Choosing among point defects in crystals that contain iron by maximum gap near the Fermi level

Among 11 point defects in crystals that contain iron, which one has a maximum gap near the Fermi level of 0.628 eV, to within 0.040 eV? Each candidate is calculated in turn with r2SCAN, using the unnamed plane-wave code.

For each candidate the change in volume per atom is known from earlier work, and the values are shown below.

| candidate | crystal structure | defect | change in volume (%) |
|---|---|---|---|
| KFeSe2 | C2/c | Co-doped, cell of 32 atoms | -0.550 |
| FePI | Pmn2_1 | Sb-doped, cell of 24 atoms | 3.604 |
| CrFeO3 | R-3 | Ni-doped, cell of 40 atoms | -0.592 |
| BiFeO3 | R3c | Co-doped, cell of 30 atoms | -0.659 |
| ScFeBi2O6 | R3 | 4.17% Cl | 10.962 |
| CaFe2Si4O12 | C2 | F-doped, cell of 38 atoms | 1.057 |
| CsFeS2 | Immm | N-doped, cell of 32 atoms | -2.129 |
| La3FeO6 | R3 | 16.7% N | -0.410 |
| FeSbO4 | Cmmm | Cl-doped, cell of 24 atoms | 6.901 |
| LiLa2FeO6 | R-3 | S-doped, cell of 40 atoms | 3.975 |
| Nb2FePtSn2 | I-42d | P-doped, cell of 24 atoms | -1.895 |

Earlier results for point defects in crystals that contain iron show that those with a larger change in volume per atom mostly have a larger maximum gap near the Fermi level, and we use this to guide the choice.

The first candidate is ScFeBi2O6 with 4.17% Cl, whose maximum gap near the Fermi level comes out at 1.700 eV.

To bring the value down, we pick a crystal with a smaller change in volume per atom: La3FeO6 with 16.7% N, at -0.410 %. This gives 1.516 eV.

This is too high, so the next candidate should have a smaller change in volume per atom: N-doped CsFeS2, with -2.129 %. It gives 0.639 eV.

That matches the target of 0.628 eV within the tolerance, and the search is complete after three runs.